# The biaxial strain in the (0001) plane that gives ZrHfMoN3 (P3m1) a chosen in-plane stress

The aim is to find the biaxial strain in the (0001) plane at which the in-plane stress of ZrHfMoN3 (P3m1) reaches 6.6 GPa, within 1.0 GPa. Calculations with LDA in Quantum ESPRESSO 7.5 answer this. Only the settings -2.4, -1.2, +1.2 and +2.4 % were available for the runs.

A first calculation at -2.4 % returns -14.8 GPa. The result so far is too low. It is known that more stretching needs more tensile stress. The next run therefore uses -1.2 %. It gives -7.2 GPa.

A linear estimate from the last two points puts the target near +1.0 %. We run at +1.2 %, the closest setting available. The result is 6.4 GPa. The result is within the tolerance. No further runs are needed.